At what share of La replaced by Y does LaIO (P4/nmm) reach a maximum zone-centre vibration frequency of 577.3 cm⁻¹, within 4.0 cm⁻¹? I addressed this with a series of PBE+D3(BJ) calculations in VASP. Calculations can be carried out only at the following settings: 0, 25, 50, 75 and 100 %.

The initial calculation at 75 % resulted in 562.1 cm⁻¹. The result is too low, but one point cannot show the direction of change, so I added a run at 100 %. This gave 578.8 cm⁻¹.

With this value inside the tolerance, I stopped the search after two runs in total. If I interpolate between the runs, I obtain about 97.8 % as the setting giving exactly 577.3 cm⁻¹.